# Computational screening of crystals that contain carbon by minimum direct gap

Using ABINIT with WC, minimum direct gap is calculated candidate by candidate to find which of 14 crystals that contain carbon reaches 1.21 eV within 0.10 eV. Prior to these calculations, the geometries were relaxed using PBEsol. Known values of mean atomic mass for all candidates are given in the following table.

| candidate | structure | mean atomic mass (u) |
|---|---|---|
| SiC | R3m | 20 |
| CO2 | P3_221 | 15 |
| KCNO | R3m | 20 |
| SiC | zinc blende | 20 |
| GeC | wurtzite | 42 |
| SiC | P6_3mc | 20 |
| MgAl2C2 | P-3m1 | 20 |
| TiSi2C3 | P3m1 | 23 |
| NaCNO | R3m | 16 |
| LiCNO | R3m | 12 |
| Al4C3 | R-3m | 21 |
| SiC | wurtzite | 20 |
| AgCNO | R3m | 37 |
| Si8GeSnC10 | Pm | 27 |

The choice of candidates relies on a trend from earlier results for crystals that contain carbon: a higher mean atomic mass mostly goes with a smaller minimum direct gap.

1. First in line is LiCNO, with a minimum direct gap of 4.88 eV.
2. Next is Si8GeSnC10, whose mean atomic mass of 27 u is higher. Its result is 1.04 eV.
3. Following a straight line through the last two results points to a mean atomic mass of roughly 26 u. The nearest candidate, TiSi2C3 with 23 u, gives 1.24 eV.

With this, the crystal sought is found after three runs.